### Which of the crystals of three elements has the target longitudinal speed of sound?

The aim is to find, among 8 crystals of three elements, one whose longitudinal speed of sound is 7.60 km/s to within 0.10 km/s. Each candidate is calculated in turn with PET-OMat-S, using UPET.

For each candidate, the mean nearest-neighbour distance from earlier calculations is as follows.

```
candidate  structure  mean nearest-neighbour distance (Å)
Co2GeP         P-6m2                                2.325
ZrVN2           R-3m                                2.173
Mn2ZnCd       P4/mmm                                2.705
NiIrAs        P4/nmm                                2.387
Pb4Te3Se      P4/mmm                                3.192
CoRu2Mo        P-6m2                                2.602
LaCo2Si         R-3m                                2.488
MnCoB2          Amm2                                1.980
```

Earlier results for crystals of three elements show that those with a larger mean nearest-neighbour distance mostly have a lower longitudinal speed of sound, which helps choose where to look next.

1. The first candidate is CoRu2Mo, and its longitudinal speed of sound comes out as 5.86 km/s.
2. That is too low, so a crystal with a smaller mean nearest-neighbour distance is next: Co2GeP, whose mean nearest-neighbour distance is 2.325 Å. It gives 5.90 km/s.
3. Below the target. MnCoB2 has a smaller mean nearest-neighbour distance, 1.980 Å, and gives 7.73 km/s.
4. The value lies above the target, and ZrVN2, whose mean nearest-neighbour distance of 2.173 Å is larger, is tried next. The result is 7.64 km/s.

That fits the target of 7.60 km/s, so this crystal is the answer.